### Finding the share of O replaced by Se that gives MgO (rock salt) a target density

Calculations with PBEsol+D3 in SIESTA are used to find out at which share of O replaced by Se the density of MgO (rock salt) equals 4.23 g/cm³, to within 0.03 g/cm³. The set of settings for which runs can be carried out is fixed to 0, 25, 75 and 100 %.

The first run, at 0 %, gives 3.58 g/cm³. The first run used the setting at one end of the available range, and its result was too low. Only settings on one side of it remain, so the next run uses 25 %, which gives 3.71 g/cm³. The direction was right, and the next run goes further along it, to 75 %. The result there is 4.04 g/cm³. The last step went the right way but not far enough, so the next run is at 100 %, further on. It gives 4.24 g/cm³. This value matches 4.23 g/cm³ within the tolerance, which ends the search.